The question is which biaxial strain in the (111) plane brings the density of CsSnBr3 (cubic perovskite) to 4.248 g/cm³, within 0.005 g/cm³. Each run uses PBEsol in the unnamed plane-wave code. The search is limited to runs at -1.2, 0, +1.2 and +2.4 %.

Run one: 0 %, with 4.285 g/cm³. So far the result is too high, and stretching a crystal usually lowers its density. The search therefore moves to +2.4 %: 4.215 g/cm³. A straight line through the last two runs reaches the target at about +1.3 %. The nearest available setting, +1.2 %, gives 4.250 g/cm³. The result lies within tolerance, and the search is complete after three runs.